# Pressure and the volume per atom of Ni5AuSn6 (R-3)

At which pressure does the volume per atom of Ni5AuSn6 (R-3) equal 16.80 Å³, within 0.07 Å³? The question is answered by HSE06 calculations in the unnamed code. Results may be obtained at 0, 4, 8 and 12 GPa, but not at intermediate or other settings.

Starting at 0 GPa, the calculation gives 17.78 Å³. At this stage the result was too high. It is known that pressure lowers the volume per atom. Accordingly, the search moved to 8 GPa, where the calculated value was 16.77 Å³.

This result lies within the tolerance, and the search ended. Interpolation between the runs places exactly 16.80 Å³ at about 7.76 GPa.